The question for Fe7W (Im-3m) is which shear strain between [110] and [001] gives a mean nearest-neighbour distance of 2.468 Å within 0.001 Å. Runs with PW91 in VASP settle it. Runs are possible only at 0, +0.75, +1.5 and +2.25 %, so the answer is limited to these settings.

Starting from 0 %, the calculation returns 2.494 Å. Run one was made at the edge of the available settings. Its value was too high, which leaves settings on one side only. Setting +0.75 % comes next and gives 2.486 Å. A straight line through the last two runs reaches the target at about +2.44 %. The nearest available setting is +2.25 %, which gives 2.468 Å. This is within the tolerance, so the search stops here.